Maximum zone-centre phonon frequency without LO shift target across crystals of three elements

Target: maximum zone-centre phonon frequency without LO shift of 747.9 cm⁻¹, tolerance 30.0 cm⁻¹, among 10 crystals of three elements. Maximum zone-centre phonon frequency without LO shift is computed per candidate, using PET-OMat-S in UPET. Mean nearest-neighbour distance of the candidates, from earlier calculations:

```
candidate  structure  mean nearest-neighbour distance (Å)
MnZn6O8        Fm-3m                                 2.06
CuAuGe2       Pmn2_1                                 2.51
NbMnC          I-4m2                                 2.03
AgAu4Sn        P-6m2                                 2.79
TiTaMo          P3m1                                 2.73
HfTaC2        P4/mmm                                 2.27
Ga5InAs6        P3m1                                 2.50
Ta2PtO6     P4_2/mnm                                 2.03
Si5SnC6         P3m1                                 1.91
Cu3Au3Sn2         Pm                                 2.71
```

Earlier results on crystals of three elements show a trend: where mean nearest-neighbour distance is larger, maximum zone-centre phonon frequency without LO shift is mostly lower. Candidates are chosen with this in mind.

The first crystal calculated is MnZn6O8, with a maximum zone-centre phonon frequency without LO shift of 538.3 cm⁻¹. Result too low. Next candidate NbMnC, mean nearest-neighbour distance 2.03 Å, smaller than before. Result 768.1 cm⁻¹. This crystal is the one the search was looking for.